## Target maximum zone-centre phonon frequency without LO shift of GaAs (wurtzite): determination of the required biaxial strain in the (10-10) plane

At which biaxial strain in the (10-10) plane does the maximum zone-centre phonon frequency without LO shift of GaAs (wurtzite) come to 252.1 cm⁻¹, within 0.6 cm⁻¹? This is answered by MACE-MPA-0 calculations carried out in MACE. Calculations can be carried out only at -2, -1, 0, +1 and +2 %.

The first run, at 0 %, gives 245.5 cm⁻¹. The value is too low. To find which way to go, a run at +2 % is made, giving 238.8 cm⁻¹. A linear estimate from the last two runs puts the target near −2.0 %. At −2 %, the closest setting available, 251.7 cm⁻¹ is obtained. Since the target is reached within the tolerance, the search is complete.